The candidates are 10 crystals of space group P4/nmm. The goal is an elastic constant C11 of 306.91 GPa, within 20.00 GPa. Each candidate is calculated separately with PBEsol in the unnamed plane-wave code.

Earlier calculations provide the starting data. The table lists the mean nearest-neighbour distance for each candidate.

| candidate | mean nearest-neighbour distance (Å) |
|---|---|
| LiAlSi | 2.58 |
| LaMnAs | 2.61 |
| TaRuN | 2.11 |
| Gd2BiN | 2.50 |
| TaVN | 2.11 |
| VSiGe | 2.58 |
| BaSrHfTiO6 | 2.15 |
| ZrCoBC | 1.83 |
| NaZnAs | 2.73 |
| TiMo2N | 2.18 |

Among crystals of space group P4/nmm, a larger mean nearest-neighbour distance mostly goes with a lower elastic constant C11. The search uses this to choose the next candidate.

The first calculation is for NaZnAs. The elastic constant C11 is 100.73 GPa. Since the value is too low, the next crystal needs a smaller mean nearest-neighbour distance. Gd2BiN has a mean nearest-neighbour distance of 2.50 Å. Its calculated value is 126.48 GPa. The result lies below the target. The search moves to a smaller mean nearest-neighbour distance. The next candidate is BaSrHfTiO6, with 2.15 Å. It yields 314.59 GPa. The target of 306.91 GPa is met by this crystal. The search stops after three runs.